Among 9 crystals that contain nickel, a crystal with a net spin moment per atom of 0.9 μB, to within 0.1 μB, was sought. Candidates were calculated one after another with PBEsol, using Elk 10.4.9.

The following table records the density of states near the Fermi level of the candidates, taken from calculations made earlier.

```
candidate     structure  DOS within 0.2 eV of the Fermi level (states/eV per atom)
NiO         zinc blende                                                       0.94
TmNiSb     half-Heusler                                                       3.21
GdNi3B            Pm-3m                                                       0.95
Fe2Ni      antifluorite                                                       1.13
MnNi3        Cu3Au type                                                       1.12
TmNiBi     half-Heusler                                                       3.30
NiPt2          fluorite                                                       1.49
CoNi7             Fm-3m                                                       1.54
NiAg             P4/mmm                                                       1.43
```

Earlier work on crystals that contain nickel had shown a general tendency for a higher density of states near the Fermi level to accompany a smaller net spin moment per atom, and the search followed this tendency.

For NiPt2, the first candidate, the calculated net spin moment per atom was 0.5 μB.

As the value fell short of the target, the next candidate was NiO, whose density of states near the Fermi level was lower at 0.94 states/eV per atom. The result was 0.9 μB.

This result identified the crystal that had been sought, after two runs.